The biaxial strain in the (0001) plane is sought at which the effective electron mass of Ca5As3H (P6_3/mcm) comes to 0.83 mₑ (tolerance 0.01 mₑ). Method: PBEsol in VASP. The available settings are -2, -1, 0 and +1 %, and no others.

First, at 0 %, the result is 0.91 mₑ.

This is too high. To find the direction, a second run at -1 % gives 0.83 mₑ. This lies within the tolerance. Done after two runs.